Goal: among 13 crystals of space group I4mm, find one with a maximum zone-centre phonon frequency without LO shift of 287.5 cm⁻¹, within 20.0 cm⁻¹. Maximum zone-centre phonon frequency without LO shift is calculated one candidate at a time with SevenNet-l3i5 in SevenNet. Mean nearest-neighbour distance of the candidates, from earlier calculations:

| candidate | mean nearest-neighbour distance (Å) |
|---|---|
| HfTaNbSi3 | 2.5802 |
| LaTiAgO4 | 2.0699 |
| Ca3NbAlO7 | 2.0276 |
| Sr3NbAlO7 | 2.0950 |
| BaCuSnS4 | 2.6046 |
| RbLaTiO4 | 2.2031 |
| BaNb2Al2Pb3O12 | 2.1218 |
| SrCuPbO4 | 2.1207 |
| BaCuSnSe4 | 2.7595 |
| CaLaScO4 | 2.0337 |
| MnCoNi | 2.3986 |
| Sr3NbInO7 | 2.1538 |
| Ba3NbAlO7 | 2.1605 |

Earlier results on crystals of space group I4mm show a trend: where mean nearest-neighbour distance is larger, maximum zone-centre phonon frequency without LO shift is mostly lower. Candidates are chosen with this in mind. Starting point BaCuSnSe4, result 222.3 cm⁻¹. The result is below target, so BaCuSnS4, with a smaller mean nearest-neighbour distance of 2.6046 Å, is next. It gives 286.1 cm⁻¹. This crystal is the one the search was looking for.